A target density among crystals of space group P3m1

Calculations with GFN1-xTB in tblite search 11 crystals of space group P3m1 for a density of 5.374 g/cm³, within 0.090 g/cm³. One candidate is calculated at a time.

The table lists the candidates with their known mean atomic mass.

```
candidate   mean atomic mass (u)
In6As5N                    89.79
GaIn3P4                    67.26
Al6SbAs5                   54.86
Ga4SbAs2P                  72.68
Ge2Sn                      87.99
Si7Sn5                     65.85
Si6Ge5C                    45.31
Ga2In3SbN6                 57.48
SiGe                       50.36
Si7SnC4                    30.28
Ga3InAsN3                  55.12
```

In crystals of space group P3m1, the mean atomic mass and the density mostly rise together, as earlier results show. Those with a higher mean atomic mass thus tend to have a higher density. This guided the search.

First, Si7Sn5 is tried. It gives a density of 4.186 g/cm³. This lies below the target. A higher mean atomic mass is needed. Ge2Sn has 87.99 u and gives 5.431 g/cm³. The crystal meets the condition. The search took two runs.